We want the mean nearest-neighbour distance of MnCdSe2 (Cm) to come to 2.5543 Å, give or take 0.0010 Å, by changing the biaxial strain in the (001) plane. Each run is a calculation with r2SCAN in VASP 6.6.1. Only the following settings are available for runs: -1.6, -0.8, 0, +0.8 and +1.6 %.

A first calculation at 0 % yields 2.5658 Å.

At this stage the value is too high. Physics helps with the next step: stretching a crystal usually moves its atoms apart. We therefore choose -1.6 %, which gives 2.5543 Å.

This result is close enough to the target of 2.5543 Å, and we stop here after two runs.